**Finding the strain along [100] under uniaxial stress that gives SiGe3 (C2/m) the wanted volume per atom**

I want to find the strain along [100] under uniaxial stress at which SiGe3 (C2/m) has a volume per atom of 22.70 Å³, to within 0.01 Å³. The runs use MACE-MPA-0 in MACE 0.3.16. Runs are possible only at the following settings: 0, +0.5, +1 and +1.5 %.

The first run, at 0 %, gives 22.50 Å³. The value so far is too low. Since stretching a crystal usually gives it more volume, the next run moves to +1 %, which gives 22.63 Å³.

A linear estimate from the last two points puts the target near +1.54 %. I run at +1.5 %, the closest setting, and get 22.70 Å³. This lies within the tolerance of the target, so the search ends here.

Below is the full list of these runs, in the order in which they were run.

| strain (%) | volume per atom (Å³) |
|---|---|
| 0 | 22.50 |
| 1 | 22.63 |
| 1.5 | 22.70 |